A formation energy of -0.135 eV/atom, within 0.020 eV/atom, is sought among 10 crystals that contain phosphorus. The formation energy of each candidate is obtained separately from a PBEsol calculation in VASP 6.6.1.

For each candidate the volume per atom is already known from earlier calculations, and these values are collected in the following table.

| candidate | volume per atom (Å³) |
|---|---|
| Al2Ga2Sb3P (Amm2) | 26.606 |
| Al5BP2N4 (P3m1) | 12.099 |
| BPSe4 (I-4) | 22.323 |
| Ga2In8As8PN (C2) | 25.199 |
| GaInBiP (Cm) | 28.065 |
| AlGaAsP (P3m1) | 21.501 |
| ZnIrP2 (R3m) | 18.580 |
| Zn2InPN4 (I-4) | 11.489 |
| In4As3P (Pc) | 27.518 |
| Al4As2PN (Cm) | 18.508 |

Within crystals that contain phosphorus, previous results suggest that a larger volume per atom usually comes with a higher formation energy, so the volume per atom serves as a guide. The first candidate is Zn2InPN4, with a calculated formation energy of -0.389 eV/atom. To bring the result up, a crystal with a larger volume per atom is needed, and Al4As2PN, with a volume per atom of 18.508 Å³, gives -0.502 eV/atom. Contrary to the rule of thumb, Al4As2PN took the result further from the target, which shows that the volume per atom does not decide the matter alone. The search goes on. Since the result lies below the target, the next candidate should have a larger volume per atom. The crystal Al2Ga2Sb3P, with 26.606 Å³, gives -0.146 eV/atom. The result lies within the allowed deviation from the target, and this crystal ends the search.